Problem: which of 11 films that contain phosphorus has an ionisation energy of 5.72 eV, within 0.05 eV? The ionisation energy is calculated for one candidate at a time with PBEsol in GPAW.

From earlier calculations we already have the band gap for every candidate:

| candidate | crystal structure | film | band gap (eV) |
|---|---|---|---|
| CdGeP2(110) | I-42d | 8.1 Å | 0.8 |
| SrCd2SbP(11-20) | P3m1 | 9.0 Å | 0.5 |
| In2AsP(11-20) | R3m | 8.4 Å | 1.1 |
| Ga3SbAsP(11-20) | P3m1 | 6.1 Å | 0.2 |
| Cd2PI(11-20) | P3m1 | 4.3 Å | 2.3 |
| AlIn2P3(11-20) | P3m1 | 8.1 Å | 1.4 |
| In4SbAsP2(010) | Cm | 8.6 Å | 1.0 |
| Hg2P3Cl(001) | C2/c | 3.7 Å | 1.9 |
| B4PN3(11-20) | P3m1 | 6.7 Å | 0.9 |
| Sr3P4(010) | Fdd2 | 8.6 Å | 1.0 |
| In3Sb2P(010) | Imm2 | 6.7 Å | 0.3 |

Here we rely on earlier results for films that contain phosphorus, in which a larger band gap mostly goes together with a higher ionisation energy.

The first candidate is Sr3P4(010), whose ionisation energy comes out as 3.22 eV. To bring the value up, the next candidate has a larger band gap: Hg2P3Cl(001) (1.9 eV). It returns 5.32 eV. Drawing a straight line through the last two points suggests a band gap of roughly 2.1 eV. We take Cd2PI(11-20), with 2.3 eV, and obtain 5.70 eV. Since this crystal meets the target, the search is complete after three runs.